# Screening crystals of space group Pa-3 for a target formation energy

To find which of 12 crystals of space group Pa-3 came to a formation energy of -0.256 eV/atom, within 0.060 eV/atom, candidates were calculated singly in GPAW with PBE. Values of volume per atom from earlier calculations were available for all candidates and are given below.

| candidate | volume per atom (Å³) |
|---|---|
| SrTe2 | 41.60 |
| PdS2 | 17.64 |
| OsSe2 | 18.03 |
| InAs | 26.82 |
| CdP2 | 21.73 |
| CoSe2 | 16.53 |
| MgF2 | 10.48 |
| LiSb2 | 24.29 |
| AuSb2 | 25.98 |
| SnS2O6 | 14.79 |
| CuSe2 | 19.58 |
| ReTe2 | 23.31 |

The search was guided by a trend seen earlier for crystals of space group Pa-3: where the volume per atom was larger, the formation energy was mostly higher as well.

1. The calculation for CuSe2, the starting candidate, gave -0.085 eV/atom.
2. A candidate with a smaller volume per atom was needed because the result was too high. OsSe2, with 18.03 Å³, gave -0.176 eV/atom.
3. The value lay above the target, so PdS2, with a smaller volume per atom (17.64 Å³), followed. It gave -0.203 eV/atom.

This was the crystal sought, and the search ended after three runs.